At which biaxial strain in the (001) plane does the volume per atom of GeSn (zinc blende) reach 28.031 Å³, within 0.050 Å³? This is answered by calculations with r2SCAN+D3(BJ) in GPAW. Runs can be carried out at -1.6, -0.8, 0, +0.8 and +1.6 %, and at no other setting.

Starting at 0 %, the calculation gives 28.290 Å³. So far the value is too high. It is known that stretching a crystal usually gives it more volume. The search therefore moves to −0.8 %, with the result 28.030 Å³. This meets the target of 28.031 Å³ within the tolerance. The search is complete. If the runs are interpolated, the setting that gives exactly 28.031 Å³ is about −0.797 %.